To find which of 10 crystals that contain antimony reaches a density of 6.0 g/cm³ within 0.1 g/cm³, the candidates are calculated one by one with PET-OMAD-S in UPET. Each candidate's mean atomic mass is known in advance, as the following table shows.

| candidate | mean atomic mass (u) |
|---|---|
| B6Sb2PN3 (P31m) | 32 |
| SrAuSb (P6_3/mmc) | 135 |
| In2B2Sb3P (P3m1) | 81 |
| KSb (P2_1/c) | 80 |
| KNa3Mg4Sb4 (I4mm) | 58 |
| In4SbN3 (P-43m) | 78 |
| Al4In3Sb4As3 (R3m) | 83 |
| BaSrHgSb2 (P3m1) | 134 |
| AlSbP2 (P3m1) | 53 |
| AlIn5Sb4N2 (Pm) | 93 |

Within crystals that contain antimony, earlier results show that the density is mostly higher where the mean atomic mass is higher. This tendency guides the selection. First, KSb is calculated, giving a density of 3.6 g/cm³. Too low a result points to a higher mean atomic mass, and BaSrHgSb2, at 134 u, is calculated next, yielding 6.5 g/cm³. To bring the value down, the next candidate is AlIn5Sb4N2, whose mean atomic mass is lower at 93 u. The result is 6.0 g/cm³. With this result inside the tolerance, the search among crystals ends after three runs.